Which of 8 bromine-doped crystals that contain tellurium has a maximum gap near the Fermi level of 0.56 eV, within 0.02 eV? We calculate the maximum gap near the Fermi level for one candidate at a time with PBEsol in the unnamed plane-wave code. Known values of the change in volume per atom from earlier calculations are given for all candidates in the table below.

```
candidate,crystal structure,defect,change in volume (%)
Cd4Te3S,Pmm2,"Br-doped, cell of 32 atoms",2.5
ZnTe,P6_422,"Br-doped, cell of 24 atoms",0.4
Ga2Ag2TeS3,C2,"Br-doped, cell of 32 atoms",2.5
ZnInAsTe,R3m,"Br-doped, cell of 28 atoms",1.2
Zn2TeSe,P3m1,"Br-doped, cell of 36 atoms",0.6
Mg2Cd3Te3Se2,Cm,"Br-doped, cell of 30 atoms",0.5
BaTe,CsCl type,"Br-doped, cell of 32 atoms",-0.9
BeTe,zinc blende,"Br-doped, cell of 54 atoms",-0.4
```

For bromine-doped crystals that contain tellurium, earlier results link a larger change in volume per atom to a smaller maximum gap near the Fermi level in most cases. The choice of candidates follows this rule. Starting with Br-doped BeTe, we get 1.71 eV. We need a lower value and therefore a larger change in volume per atom. The next candidate, Br-doped Cd4Te3S (2.5 %), yields 0.45 eV. The result falls short of the target. We pick a crystal with a smaller change in volume per atom, Br-doped ZnInAsTe at 1.2 %, and obtain 0.22 eV. Br-doped ZnInAsTe went the wrong way relative to the target. The change in volume per atom does not tell the whole story, so the search continues. We need a higher value and therefore a smaller change in volume per atom. The next candidate, Br-doped ZnTe (0.4 %), yields 0.55 eV. The result matches the target of 0.56 eV, so this is the crystal sought. The search ends after four runs.